# Finding the strain along [110] under uniaxial stress at which MgO (rock salt) reaches a wanted band gap

This search targets a band gap of 4.56 eV (within 0.03 eV) for MgO (rock salt), varying the strain along [110] under uniaxial stress. All runs use PBEsol in Quantum ESPRESSO 7.5. Runs can be performed at 0, +1.2, +2.4 and +3.6 %, but not at any intermediate setting.

Starting at +1.2 %, we obtain 4.50 eV.

This is too low, and one run does not show which way to go, so we try 0 %, which gives 4.63 eV.

We close the search with +1.2 % as the best setting, at 4.50 eV, though it is outside the tolerance. The target of 4.56 eV lies between the results for the neighbours 0 % and +1.2 %, and a straight line between them meets it at about +0.6 %.